Determination of the biaxial strain in the (0001) plane at which NbWS4 (P-6m2) reaches a specified mean nearest-neighbour distance

The aim is to determine the biaxial strain in the (0001) plane for which NbWS4 (P-6m2) attains a mean nearest-neighbour distance of 2.470 Å, within a tolerance of 0.002 Å. The calculations are carried out in the unnamed plane-wave code with PBE+D3(BJ). Calculations are available only at the following settings: 0, +1.5, +3 and +4.5 %.

The first run, at +3 %, gives 2.459 Å. So far the result is too low. It is known that stretching a crystal usually moves its atoms apart. The search therefore moves to +4.5 %, which yields 2.471 Å. This value meets the target of 2.470 Å within the tolerance, which concludes the search. An interpolation between the calculated points places the exact value of 2.470 Å at roughly +4.38 %.